### Which share of Al replaced by Sc gives AlN (zinc blende) the wanted Poisson's ratio

The question is at which share of Al replaced by Sc the Poisson's ratio of AlN (zinc blende) reaches 0.3457, within 0.0020. I answered it with HSE06 calculations in the unnamed plane-wave code. We can only run the calculations at 0, 25, 50, 75 and 100 %.

The first setting is 0 %. The result is 0.2453.
With the first run at the limit of the range giving a value that was too low, every remaining setting lies on one side of it. Next in line was 50 %, which gave 0.3321.
Since the last step helped but not enough, the next setting is 100 %, which gives 0.3509.
A straight line through the last two runs reaches the target at about 86 %. The nearest available setting is 75 %, which gives 0.3452.
This lies within the tolerance of the target, which ends the search.